The aim was to find the share of B replaced by Ga at which BN (zinc blende) has a volume per atom of 11.18 Å³, to within 0.30 Å³, using HSE06 calculations in VASP 6.6.1. Calculations are available only at 0, 25, 50, 75 and 100 %, so the answer is limited to these settings.

At 0 %, the starting point, the result is 5.82 Å³. With the first run at an extreme setting giving too low a value, there was only one way to go, and 50 % was run next, giving 8.33 Å³. The last step helped but did not go far enough, so 75 %, further along, came next and gave 9.76 Å³. A straight line through the last two runs reaches the target at about 100 %. The nearest available setting is 100 %, which gives 11.37 Å³. This is within the tolerance, which ends the search after four runs.

A complete list of these runs, in the order in which they were made, is given in the table that follows.

| share replaced (%) | volume per atom (Å³) |
|---|---|
| 0 | 5.82 |
| 50 | 8.33 |
| 75 | 9.76 |
| 100 | 11.37 |